What we want is the biaxial strain in the (001) plane at which CdCu2SnSe4 (I-42m) has a mean nearest-neighbour distance of 2.438 Å, give or take 0.001 Å. To find it, we run PET-OMAD-S calculations in UPET. The runs available to us cover -2.4, -1.6, -0.8 and 0 %, and nothing in between.

Our first run is at 0 %, and it returns 2.447 Å. We are too high at this point. The physics helps here: stretching a crystal usually moves its atoms apart. So we move to -0.8 %, and that gives 2.442 Å.

Drawing a straight line through these two points, the target falls at roughly -1.44 %. We go to -1.6 %, the closest setting we can use, and get 2.438 Å. So we are within the tolerance of the target and can stop here.

To keep track, the table below lists every run in the order we made them.

```
strain (%),mean nearest-neighbour distance (Å)
0,2.447
-0.8,2.442
-1.6,2.438
```